## Finding the strain along [11-20] under uniaxial stress that gives Si3Ge7 (R3m) the wanted mean nearest-neighbour distance

For Si3Ge7 (R3m), we look for the strain along [11-20] under uniaxial stress at which the mean nearest-neighbour distance comes to 2.3937 Å, allowing 0.0008 Å either way. We use Tersoff in LAMMPS for each calculation. Only the settings -3, -2, -1 and 0 % can be used for the runs, so we have to pick from this list.

The calculation at 0 % comes first and gives 2.4093 Å. Our result is too high, so we need to move the setting. We know that stretching a crystal usually moves its atoms apart. That points us to -2 %, which gives 2.3990 Å. If we draw a straight line through the last two results, it hits the target at about -3.0 %. We run the nearest available setting, -3 %, and get 2.3940 Å. We have hit the target of 2.3937 Å closely enough, so no more runs are needed. In total the search took three runs.